## Which thickness of a film with (11-20) faces brings Al2Ga2SbAs3 (R3m) to the target ionisation energy?

Here we search for the thickness of a film with (11-20) faces at which the ionisation energy of Al2Ga2SbAs3 (R3m) equals 5.31 eV to within 0.02 eV, using PBE in VASP. The workflow supports runs at 4.2, 6.2, 8.3 and 10.4 Å and at no other settings.

The starting point is 6.2 Å, with a result of 5.06 eV. The result is too low, and with just one run the direction is unclear. We therefore try 4.2 Å, which gives 5.31 eV. With that, the result is within the tolerance and the search is done.